Matching a required work function within a set of films with (110) faces that contain tin

Search over 10 films with (110) faces that contain tin for a work function of 4.2 eV, to within 0.1 eV. Calculations: PBEsol in VASP, one crystal at a time. Earlier calculations already give the mean nearest-neighbour distance of every candidate. Listed below.

| candidate | crystal structure | film | mean nearest-neighbour distance (Å) |
|---|---|---|---|
| SnPb(110) | Pmma | 11.8 Å | 3.0733 |
| Li2AuSn(110) | F-43m | 4.6 Å | 2.6851 |
| Ti2SnBrN3(110) | P4/mmm | 6.5 Å | 2.1555 |
| AuSn4(110) | Ccce | 11.5 Å | 2.7969 |
| Pd3Ge2Sn10(110) | – | 8 Å, Ge at the surface | 2.6768 |
| ScAuSn(110) | half-Heusler | 6.8 Å | 2.7566 |
| AlCoAgSn(110) | – | 8 Å, Sn at the surface | 2.5187 |
| Lu3Sn2Se5(110) | – | 10 Å, Sn at the surface | 2.7780 |
| ZnSnAs2(110) | I-42d | 6.2 Å | 2.4846 |
| ZnCo2Sn(110) | P4/mmm | 6.4 Å | 2.4899 |

Guide for the search: among films with (110) faces that contain tin, the mean nearest-neighbour distance and the work function have mostly moved in opposite directions in earlier results, a larger mean nearest-neighbour distance going with a smaller work function.

Started with Ti2SnBrN3(110). Its work function comes out at 4.9 eV. That is above the target. Moved to a larger mean nearest-neighbour distance with AlCoAgSn(110), at 2.5187 Å. Result: 4.2 eV. This is the crystal sought (target 4.2 eV). Search stopped after two runs.